This search concerned the share of In replaced by Ga needed for AlIn3P4 (Amm2) to reach a mean nearest-neighbour distance of 2.4568 Å, within 0.0050 Å. The mean nearest-neighbour distance was calculated with PBEsol, using VASP. Only the settings 0, 33.3, 66.7 and 100 % were available for the runs.

At 33.3 %, the first run gave 2.4047 Å.

The value was too low. Since one run alone did not show which way to go, a second run followed at 0 %, giving 2.4547 Å. Since this fell within the tolerance, the search stopped after two runs.